Our question concerns Hf2CrN3 (P-3m1): which biaxial strain in the (0001) plane yields a volume per atom of 10.912 Å³ within 0.020 Å³? We proceed by running PBE calculations in Quantum ESPRESSO 7.5. Since calculations could be done at 0, +1.5, +3 and +4.5 % only, the question must be answered among these values.

The first run, at 0 %, gives 10.747 Å³.

The value so far is too low. Since stretching a crystal usually gives it more volume, the next setting to try is +1.5 %, which gives 10.924 Å³.

The result is therefore acceptable and no further runs are needed.

For the record, interpolating between the runs gives about +1.40 % as the setting for exactly 10.912 Å³.